Goal: find, among 12 crystals that contain yttrium, a crystal whose longitudinal speed of sound is 6.1 km/s within 0.2 km/s. Calculations use PBEsol in VASP, one candidate at a time. Previous calculations give these volumes per atom for the candidates.

\begin{tabular}{lr}
\hline
candidate & volume per atom (Å³) \\
\hline
Y3Mg2Tl (P-3m1) & 26.171 \\
Y2Si2O7 (C2/m) & 12.960 \\
Y2GaInO6 (R3) & 12.722 \\
Y2C3N6 (C2/m) & 12.468 \\
YPO4 (I4\_1/amd) & 11.857 \\
Cs2NaYBr6 (Fm-3m) & 35.368 \\
YScAlN3 (P3m1) & 11.247 \\
YAgSb2 (P4/nmm) & 23.450 \\
LuYPt2Sb2 (P-4m2) & 22.789 \\
Y2O3 (P-3m1) & 13.250 \\
YHg (R-3m) & 26.807 \\
Y4In3Cu (Im-3m) & 24.451 \\
\hline
\end{tabular}

Among crystals that contain yttrium, a larger volume per atom has mostly gone with a lower longitudinal speed of sound in earlier results, so the choice is made with that in mind.

Starting with Y2GaInO6, the result is 6.4 km/s. With the value too high, Y2Si2O7 comes next for its larger volume per atom of 12.960 Å³, and it gives 7.5 km/s. The result for Y2Si2O7 moved away from the target, against the rule of thumb, so volume per atom is not all that counts. The search goes on. With the value too high, LuYPt2Sb2 comes next for its larger volume per atom of 22.789 Å³, and it gives 4.1 km/s. The result lies below the target, so the search moves to a smaller volume per atom. Y2O3, at 13.250 Å³, gives 6.2 km/s. That matches the target within tolerance, and the search ends with this crystal.